### Finding a set formation energy among crystals of space group C2 that contain phosphorus

Among 8 crystals of space group C2 that contain phosphorus, which one has a formation energy of -0.5493 eV/atom, within 0.0100 eV/atom? PBE calculations in VASP 6.6.1 are run for one candidate at a time.

The volume per atom of each candidate is known from earlier calculations. The table lists them.

```
candidate       volume per atom (Å³)
In2AsP                         28.02
Nb8AsP7                        16.18
Al7As4P3                       22.33
In6SbAsP4                      28.48
Al5In3As2P6                    23.42
Ga4In4Sb3As3P2                 28.11
Al2Ga4AsP2N3                   15.76
Fe3Ni3P2                       11.07
```

In earlier data on crystals of space group C2 that contain phosphorus, candidates whose volume per atom is larger mostly also have a formation energy that is higher. The next pick relies on this. Nb8AsP7 is calculated first. It gives -0.9867 eV/atom. This is too low. The next candidate is In2AsP, whose volume per atom is larger, at 28.02 Å³. It gives -0.2323 eV/atom. The last two results, joined by a straight line, point to a volume per atom of about 23.04 Å³. Al5In3As2P6, at 23.42 Å³, is the closest left. It gives -0.4415 eV/atom. A straight line through the last two points meets the target near a volume per atom of 21.05 Å³. Among those left, Al7As4P3 is nearest with 22.33 Å³. Its result is -0.5457 eV/atom. That matches -0.5493 eV/atom. Search done after four runs.